Using PBEsol in the unnamed code, we calculate the refractive index of 11 crystals of space group R-3m one at a time until we find one at 2.51, within 0.04. Earlier calculations already give the band gap for every candidate. These values are collected here.

```
candidate    band gap (eV)
Si3Ge3N8             1.647
Mg2GaIn3O8           1.975
Ba3Ta2O8             4.517
Mg3ZnC4N8            2.419
Sc2GaInN4            1.651
Sr3V2O8              3.664
Ca3Ta2O8             4.080
Cs4GeSnCl12          2.315
Sc2InBN4             1.168
Sr3Ta2O8             4.142
NaYSe2               1.721
```

For crystals of space group R-3m, previous results suggest that the band gap and the refractive index tend to move in opposite directions: a larger band gap mostly means a lower refractive index. The search makes use of this.

For the first candidate, Sr3Ta2O8, the result is 1.90.

The result is below the target, which points to a crystal with a smaller band gap. Next is Mg3ZnC4N8 (2.419 eV), giving 1.95.

This falls short of the target. A candidate with a smaller band gap is needed, and Sc2InBN4, with a band gap of 1.168 eV, gives 3.20.

Drawing a straight line through the last two results, we expect the target at a band gap of roughly 1.859 eV. Mg2GaIn3O8, with 1.975 eV, is the nearest remaining candidate and gives 2.00.

The last two results define a straight line that reaches the target at a band gap of about 1.632 eV. Among those left, Si3Ge3N8 is closest (1.647 eV), and its result is 2.47.

This is within the tolerance, so this crystal is the one sought.